**Target longitudinal speed of sound: a search over crystals with the rock-salt structure**

The aim is to find, among 9 crystals with the rock-salt structure, one with a longitudinal speed of sound of 6.57 km/s (tolerance 0.20 km/s). Each candidate is calculated in turn with GFN1-xTB in tblite.

From earlier calculations, the candidates have the following volumes per atom:

```
candidate  volume per atom (Å³)
VN                          8.3
GeC                        10.6
SiGe                       18.4
TiN                         9.2
AgCl                       21.7
AgBr                       25.1
InP                        20.1
VC                          8.8
TiC                         9.8
```

Following earlier results for crystals with the rock-salt structure, in which a larger volume per atom mostly came with a lower longitudinal speed of sound, the choice is made accordingly.

We start with VC, which gives 7.86 km/s. Above the target, hence GeC next, whose volume per atom of 10.6 Å³ is larger. Result: 6.81 km/s. Since the value is too high, we pick SiGe with its larger volume per atom (18.4 Å³) and obtain 6.04 km/s. No untried candidate has a volume per atom between 10.6 Å³ and 18.4 Å³, the range indicated by the results and the search rule. The search therefore ends after three runs without a match, with GeC closest at 6.81 km/s.